At which pressure does the lattice parameter b of ZrTiSi2 (Pmmm) come to 3.831 Å, within 0.002 Å? I answered this with PBE calculations in SIESTA. The available settings are 0, 3, 6, 9 and 12 GPa. No runs are possible between or beyond these values.

The search began at 0 GPa, with a result of 3.875 Å. The current value is too high. Pressure usually shortens the lattice parameters, so I chose 6 GPa as the next setting. It gave 3.855 Å. The last two runs put the target at about 13.2 GPa on a straight line. At 12 GPa, the nearest available setting, I got 3.830 Å. Since this lies within the tolerance, no further runs were needed. The search took three runs in total.